Calculations in Quantum ESPRESSO with PBE give the electron affinity of one candidate at a time. The search covers 14 films with (100) faces that contain oxygen. The target is 3.969 eV, within 0.200 eV. We start from earlier calculations. They give the following band gap for the candidates.

| candidate | crystal structure | film | band gap (eV) |
|---|---|---|---|
| ZrTiO4(100) | P2_1 | 9.9 Å | 2.596 |
| CaMnO3(100) | Pnma | 10.7 Å | 0.349 |
| LuYV2O8(100) | I-4m2 | 7.1 Å | 3.068 |
| HfSnO4(100) | P2_1/m | 11.3 Å | 1.974 |
| Ga2O3(100) | – | 12 Å, Ga at the surface | 2.035 |
| Mg2ZnO3(100) | C2/m | 6.4 Å | 2.313 |
| VPO4(100) | I-4 | 7.9 Å | 0.406 |
| MgSb2O6(100) | P4_2/mnm | 9.5 Å | 1.554 |
| CsLiTeO4(100) | I-4 | 12.1 Å | 2.749 |
| Mg3ZnO4(100) | I4/mmm | 8.5 Å | 2.342 |
| ZrO2(100) | P4_2/mnm | 7.4 Å | 3.513 |
| TiSnO4(100) | I-4m2 | 3.9 Å | 2.777 |
| LiSiNO(100) | Pca2_1 | 13.1 Å | 3.605 |
| Zn3SO2(100) | Imm2 | 3.5 Å | 2.521 |

A rule from earlier results applies to films with (100) faces that contain oxygen. Those with a larger band gap mostly have a smaller electron affinity. So the band gap guides the choice.

1. First up: TiSnO4(100), with an electron affinity of 4.925 eV.
2. Above target, so the search turns to a larger band gap. ZrO2(100) has 3.513 eV and gives 3.908 eV.

It meets the tolerance. This crystal is the answer, found after two runs.